At which share of P replaced by As does the mean nearest-neighbour distance of AlP (zinc blende) reach 2.3936 Å, within 0.0050 Å? Calculations with revPBE+D3(BJ) in VASP 6.6.1 answer this. Results can be obtained at 0, 25, 50, 75 and 100 % only.

The search starts at 50 %. The result is 2.3781 Å. The value is below the target. With one point the direction is unknown. A second run at 100 % gives 2.4410 Å. The results at 50 % and 100 % lie on either side of the target. The run at 75 % lies between them and gives 2.3939 Å. This lies within the tolerance. The search ends after three runs.